The goal is to find the share of As replaced by Sb at which the transverse speed of sound for AlGaInAs3 (Pm) comes to 2.141 km/s, within 0.020 km/s. I ran PET-OMat-S+D3(BJ) calculations in UPET at several settings. Runs are limited to 0, 33.3, 66.7, 83.3 and 100 %, and no other settings are available.

First run: 33.3 %, giving 2.419 km/s. That's too high, and from one run there's no telling which way to go, so the second run is at 66.7 %. It gives 2.266 km/s. A straight-line fit to the last two runs points to about 94 %. The nearest setting is 100 %, with a result of 2.149 km/s. That sits within the tolerance of the target, so no further runs are needed. Total: three runs.